## Crystals that contain antimony: search for a crystal with the required volume per atom

The objective was a volume per atom of 21.91 Å³, within 0.50 Å³, from one of 11 crystals that contain antimony. Candidates were calculated one after another in Quantum ESPRESSO with PBEsol.

The candidates and their known mean atomic mass were as follows.

| candidate | structure | mean atomic mass (u) |
|---|---|---|
| Sc4BiSb3 | Pm-3m | 94.3 |
| In5Sb4N | R3m | 107.5 |
| InAlSb2 | F-43m | 96.3 |
| AlB5Sb6 | P3m1 | 67.6 |
| In6SbAs4P | P3m1 | 95.1 |
| ScNiSb | half-Heusler | 75.1 |
| Sc2BiSb | P4/mmm | 105.2 |
| Al2B2SbN3 | Amm2 | 29.9 |
| CoSbSe3 | P4mm | 83.5 |
| Sb2PIO | P4/nmm | 83.5 |
| Al2BSb3 | P3m1 | 71.7 |

Earlier results for crystals that contain antimony showed that those with a higher mean atomic mass mostly had a larger volume per atom. This trend was used to choose the next candidate.

A first calculation for In6SbAs4P returned 28.72 Å³. With the result too high, the search moved to a lower mean atomic mass: AlB5Sb6 (67.6 u), which gave 19.36 Å³. A linear estimate from the last two results placed the target near a mean atomic mass of 75.1 u. The closest remaining candidate, ScNiSb at 75.1 u, returned 18.27 Å³. With ScNiSb, the value moved away from the target even though the mean atomic mass suggested otherwise. The search continued with this in mind. Since the value fell short of the target, Sc4BiSb3 was chosen for its higher mean atomic mass of 94.3 u. The result was 24.87 Å³. Too high. The next candidate, CoSbSe3, had a lower mean atomic mass (83.5 u) and gave 21.71 Å³. The result met the target of 21.91 Å³ within the tolerance, so this was the crystal being sought.